At which thickness of a film with (10-10) faces does the ionisation energy of AlP (wurtzite) come to 5.70 eV, within 0.01 eV? We answer this with PBE calculations in Quantum ESPRESSO. The settings we can compute are limited to 6.7, 10.1, 13.5 and 16.8 Å.

The starting point is 16.8 Å, with a result of 5.66 eV.

A first run at the outermost setting gave a value that was too low. The only way to go from there is toward the other end, so we tried 10.1 Å next and got 5.69 eV. This meets the target of 5.70 eV within the tolerance, so no further runs are needed.